### Identification of a crystal with a target elastic constant C33 among crystals of space group R3m

A crystal with an elastic constant C33 of 389.8 GPa, within 7.0 GPa, was searched for among 14 crystals of space group R3m. To this end, the elastic constant C33 was computed with LAMMPS, using EAM, for one candidate at a time. Below, the mean nearest-neighbour distance known from earlier calculations is tabulated for each of the candidates.

| candidate | mean nearest-neighbour distance (Å) |
|---|---|
| Co2NiPt | 2.513 |
| Co3NiCu | 2.498 |
| Al3NiAg | 2.737 |
| Al3Cu3Ag | 2.657 |
| Fe2Co3Ni2Pt | 2.506 |
| NiCu2Ag | 2.570 |
| Fe4CoNiPt2 | 2.441 |
| Fe2CoNi2Pt3 | 2.535 |
| CoNi3Ag4 | 2.659 |
| FeNiPdPt | 2.559 |
| Al3CoNi | 2.490 |
| Al2CuAg | 2.738 |
| AlCu2Pt | 2.522 |
| Fe4CoNi3 | 2.512 |

Candidates were selected with the help of earlier results for crystals of space group R3m, which show that a larger mean nearest-neighbour distance mostly coincides with a lower elastic constant C33. The calculation for Al3NiAg, chosen as the first candidate, yielded 128.8 GPa. The result lay below the target. Accordingly, a candidate with a smaller mean nearest-neighbour distance was selected, namely Fe4CoNiPt2 (2.441 Å), which gave 389.0 GPa. This crystal matches the target of 389.8 GPa within the tolerance and was accordingly taken as the result of the search.